Runs with SevenNet-0 in SevenNet are used to find a crystal with a density of 6.3 g/cm³, within 0.2 g/cm³. There are 12 crystals of space group R3m that contain antimony to choose from, and they are calculated one at a time.

The mean atomic mass is known for all candidates. The table lists it.

| candidate | mean atomic mass (u) |
|---|---|
| In2SbAs | 106.58 |
| Ga5SbP2N2 | 56.03 |
| InB3Sb2P2 | 56.59 |
| Al2Ga3Sb5 | 87.19 |
| SnSb7 | 121.38 |
| Ti2CoRuSb2 | 83.21 |
| In5SbAs2P2 | 90.77 |
| GaInSb2 | 107.02 |
| Al4SbAs2P | 51.31 |
| In7Au4Sb | 142.78 |
| AlGa2InSb4 | 96.04 |
| Al2SbP | 51.67 |

Within crystals of space group R3m that contain antimony, the density is mostly higher where the mean atomic mass is higher. This rule from earlier results directs the search.

The search starts with AlGa2InSb4. The result is 5.0 g/cm³.

The target is higher than this. A higher mean atomic mass is needed. SnSb7, with 121.38 u, yields 6.3 g/cm³.

The tolerance is met. The search ends after two runs.